Which of 11 crystals that contain hafnium has a density of 10.99 g/cm³, within 0.20 g/cm³? The density is calculated with PBE in VASP 6.6.1, one candidate at a time. Each candidate comes with a known mean atomic mass, listed below.

| candidate | structure | mean atomic mass (u) |
|---|---|---|
| SrHfRuPbO6 | Pmmm | 67.0 |
| Ca2ZrHfS6 | R3 | 54.2 |
| Hf2W2C3 | R-3m | 108.7 |
| Hf3Nb4 | Fmm2 | 129.6 |
| ZrHfSn2O8 | P222 | 52.9 |
| YHfNbAl | Pmm2 | 96.8 |
| ZrHf2Ti4NbSi8 | Pmm2 | 59.8 |
| Hf2TiCN2 | P3m1 | 74.1 |
| ZrHfGe2O8 | Cmm2 | 45.2 |
| HfTiSi2O8 | P2 | 34.2 |
| ZrHfSiSnO8 | Pmm2 | 45.4 |

The choice is guided by earlier results for crystals that contain hafnium: where the mean atomic mass is higher, the density is mostly higher as well.

Calculated first, ZrHfSiSnO8 gives 6.13 g/cm³.

That is too low, so a crystal with a higher mean atomic mass comes next: YHfNbAl, with 96.8 u. It gives 7.44 g/cm³.

Too low. Moving to a higher mean atomic mass, the next candidate is Hf3Nb4 (129.6 u), which yields 10.88 g/cm³.

That meets the target of 10.99 g/cm³, and the search stops after three runs.